A search by electron affinity among films that contain chlorine

Which of 12 films that contain chlorine has an electron affinity of 1.20 eV, within 0.20 eV? We calculate the electron affinity with LDA in GPAW, one candidate at a time.

For each candidate, the mean nearest-neighbour distance is already known from earlier calculations:

| candidate | crystal structure | film | mean nearest-neighbour distance (Å) |
|---|---|---|---|
| Ba2PCl(11-20) | R-3m | 6.8 Å | 3.0635 |
| CsICl2(11-20) | R-3m | 12.0 Å | 2.7641 |
| Cs2TeCl6(111) | Fm-3m | 11.6 Å | 2.7409 |
| CsCuGeCl6(111) | – | 11 Å, Cu at the surface | 2.3121 |
| LiCl(110) | rock salt | 5.4 Å | 2.4300 |
| KAuCl4(100) | I4/mcm | 10.6 Å | 2.4151 |
| Cs2GeCl6(111) | Fm-3m | 5.7 Å | 2.5510 |
| TiBrCl(100) | P4/nmm | 11.0 Å | 2.5330 |
| NaTiAsCl(11-20) | R3m | 7.0 Å | 2.5645 |
| CsLiGeCl6(111) | – | 11 Å, Li at the surface | 2.4260 |
| Li2LuCl5(100) | I4/m | 12.1 Å | 2.3398 |
| CsCl(110) | CsCl type | 16.8 Å | 3.4139 |

Among films that contain chlorine, a larger mean nearest-neighbour distance mostly goes with a smaller electron affinity, as earlier results show. The search uses this to choose its candidates.

1. A first calculation for KAuCl4(100) yields 5.70 eV.
2. This is too high, so the next candidate has a larger mean nearest-neighbour distance: CsCl(110), with 3.4139 Å. It gives 1.09 eV.

This value meets the target of 1.20 eV, so the search has found its crystal.